The target is a mean nearest-neighbour distance of 2.19 Å for BaSrZr2O6 (P4/mmm), within 0.01 Å. The setting to vary is biaxial strain in the (001) plane. Each run uses rigid-ion Morse in LAMMPS 22 Jul 2025. The settings at which a calculation may be performed are restricted to -4.5, -3, -1.5 and 0 %.

The search begins at 0 %. There the value is 2.26 Å. So far the result was too high. It is known that stretching a crystal usually moves its atoms apart. That pointed to −1.5 % as the next setting. The run gave 2.24 Å. A linear estimate from the last two runs points to about −5.3 %. The run at −4.5 % is the nearest possible. Its value is 2.19 Å. The target is met within the tolerance. That ends the search after three runs.